**Adjustment of biaxial strain in the (010) plane to reach a chosen volume per atom for CsGaTe2 (C2/c)**

At which biaxial strain in the (010) plane the volume per atom of CsGaTe2 (C2/c) reaches 39.08 Å³, within 0.07 Å³, is determined below by a series of PET-MAD-S 1.6 calculations in UPET. The available runs are restricted to the settings -3, -2, -1 and 0 %.

A first calculation at 0 % gives 39.95 Å³.
As the current value is too high and stretching a crystal usually gives it more volume, the search moves to -2 %. The result there is 39.08 Å³.
The value is within the tolerance of the target, so the search stops here, after two runs in total.